Search over biaxial strain in the (001) plane for InP (zinc blende). Target mean nearest-neighbour distance: 2.551 Å ± 0.001 Å. Method PBEsol, program VASP. The grid of settings is fixed at -0.75, 0, +0.75 and +1.5 %, so every run has to use one of these.

Starting at +1.5 %: 2.557 Å.

As stretching a crystal usually moves its atoms apart, a value that is too high calls for a step toward +0.75 %. That run gives 2.551 Å. Close enough to the target of 2.551 Å. Search finished.